Exercise: which of 10 crystals that contain magnesium has a volume per atom of 27.126 Å³, within 0.600 Å³? The volume per atom is calculated one candidate at a time with LDA in VASP 6.6.1. For all candidates, the mean atomic mass is available beforehand:

| candidate | mean atomic mass (u) |
|---|---|
| MgAg2Pt2Pb (Imm2) | 140 |
| BaMgVO4 (I4mm) | 40 |
| MgGeO3 (P4mm) | 29 |
| Mg2HfTiO6 (Fm-3m) | 37 |
| SrMg2As2 (P-3m1) | 57 |
| Cs4Mg2SbAsI2 (Cm) | 103 |
| LaLuMgO4 (I4mm) | 57 |
| MgHfP2 (R-3m) | 66 |
| MgZn3Cd2O6 (P3m1) | 45 |
| Mg6TeSe5 (R3) | 56 |

For crystals that contain magnesium, earlier results indicate that the volume per atom is mostly larger where the mean atomic mass is higher. The choice of candidates follows this trend.

We begin with BaMgVO4 and obtain 13.399 Å³. The result falls short of the target. We therefore choose Cs4Mg2SbAsI2, whose mean atomic mass is higher (103 u), and obtain 41.604 Å³. Linear estimate from the last two points: a mean atomic mass of about 71 u. The closest remaining candidate is MgHfP2, at 66 u, which gives 17.829 Å³. After three runs, the interval for mean atomic mass has narrowed to 66 u to 103 u. This follows from the results and from the rule used to choose each candidate. Since no untried candidate lies in the interval, no further run is made. The closest value found was 17.829 Å³, obtained for MgHfP2.